### Selection of a crystal with a given shear modulus from crystals that contain tin

For 10 crystals that contain tin, the shear modulus is computed one by one with PBE using VASP, until a value of 23 GPa within 4 GPa is found.

Earlier calculations have given the mean nearest-neighbour distance for every candidate. These values are collected below.

```
candidate          mean nearest-neighbour distance (Å)
Cd3SnTe4 (P4/mmm)                                3.055
Sr2HfSnO6 (P4/m)                                 2.193
SiSnC2 (I-42d)                                   1.980
MgZnSnO4 (Imma)                                  2.031
Cs4SnS4 (P-43m)                                  2.930
Na2Sn2O3 (R-3m)                                  2.285
Sr3SnO (Pm-3m)                                   2.805
Si2GeSn (P-4m2)                                  2.497
Si5GeSnC5 (R3)                                   1.959
Mg3Si2SnN6 (P31m)                                1.854
```

Earlier results for crystals that contain tin show that a larger mean nearest-neighbour distance mostly goes with a lower shear modulus. This is used to guide the choice of candidates.

The first candidate is MgZnSnO4, and its shear modulus comes out as 56 GPa.

As the value lies above the target, Na2Sn2O3 is selected, having a larger mean nearest-neighbour distance of 2.285 Å. It gives 22 GPa.

This is the crystal that was sought, and the search ends after two runs.